The formation energy of crystals of space group I4mm and the search for a wanted value

Which of 8 crystals of space group I4mm has a formation energy of -1.2933 eV/atom, within 0.0500 eV/atom? Calculations with PBE in VASP answer this, one candidate at a time. For each of the candidates, the mean nearest-neighbour distance has been determined in previous calculations. The values are as follows.

| candidate | mean nearest-neighbour distance (Å) |
|---|---|
| KLi2AuO2 | 2.124 |
| TiWSe5 | 2.399 |
| Mn4FeCo4Ni4Cu3 | 2.446 |
| YTlPdO4 | 2.167 |
| Ni3IrSi2Ge2 | 2.431 |
| ScAl4Ga2InN8 | 2.022 |
| TiCoNiSi6 | 2.355 |
| Nb3ZnNi | 2.720 |

Earlier results for crystals of space group I4mm show that those with a larger mean nearest-neighbour distance mostly have a higher formation energy as well, and this guides the choice among the candidates.

We begin with Mn4FeCo4Ni4Cu3, for which the calculation gives 0.0408 eV/atom. Since the result exceeds the target, we turn to a smaller mean nearest-neighbour distance and take KLi2AuO2, with 2.124 Å, which gives -1.2668 eV/atom. That agrees with -1.2933 eV/atom within the tolerance, so this crystal is the one we were looking for.